The band gap of In2Cd3GeO8 (Cm) should come to 0.37 eV, give or take 0.01 eV. We vary the biaxial strain in the (001) plane and compute the band gap with revPBE+D3(BJ) in VASP. Before the calculations, the structures were relaxed with PBE. The search is limited to 0, +0.75, +1.5 and +2.25 %. Runs at other settings are not possible.

At +1.5 %, the first run gives 0.31 eV.

This is too low. One run does not show which way to go, so we try +2.25 %. It gives 0.24 eV.

A linear estimate from the last two runs points to about +0.86 %. We run the nearest setting, +0.75 %, and get 0.37 eV.

The value is close enough. The search ends after three runs.